Calculations with PBEsol in VASP 6.6.1 were performed for one candidate at a time, in order to identify among 9 lanthanum-doped crystals one whose substitution energy is 0.6 eV, within 0.1 eV. Values of the change in volume per atom, obtained in earlier calculations, are available for all candidates and are listed below.

| candidate | crystal structure | defect | change in volume (%) |
|---|---|---|---|
| BaTiO3 | Amm2 | La-doped, cell of 30 atoms | −2.61 |
| MgZn2O3 | P3m1 | La-doped, cell of 36 atoms | 4.32 |
| YAuO2 | P6_3/mmc | La-doped, cell of 32 atoms | 2.12 |
| Y4As2S3 | P-6m2 | La-doped, cell of 27 atoms | 1.29 |
| YAlO3 | Imma | La-doped, cell of 40 atoms | 0.99 |
| BaAu5 | P6/mmm | La-doped, cell of 36 atoms | −0.80 |
| BaNi2P4 | I4/mmm | La-doped, cell of 28 atoms | −1.37 |
| YScGaAu | P-43m | La-doped, cell of 32 atoms | 1.11 |
| HfO2 | P4_2/nmc | La-doped, +0.5% biaxial strain in the (001) plane, cell of 24 atoms | 2.76 |

Among lanthanum-doped crystals, a larger change in volume per atom has been found in earlier results to go mostly with a higher substitution energy, and the choice of candidates was guided accordingly.

For La-doped YAlO3, the first candidate, the calculation gave 0.2 eV. Too low a result led to the choice of a crystal with a larger change in volume per atom, namely La-doped Y4As2S3 (1.29 %), which yielded 0.0 eV. For La-doped Y4As2S3, the value departed from the target, showing that the change in volume per atom is not all that matters. The search went on. A crystal with a larger change in volume per atom was needed after this low value, and La-doped YAuO2, at 2.12 %, was calculated, giving 0.5 eV. This crystal was therefore identified as the one sought, after three runs.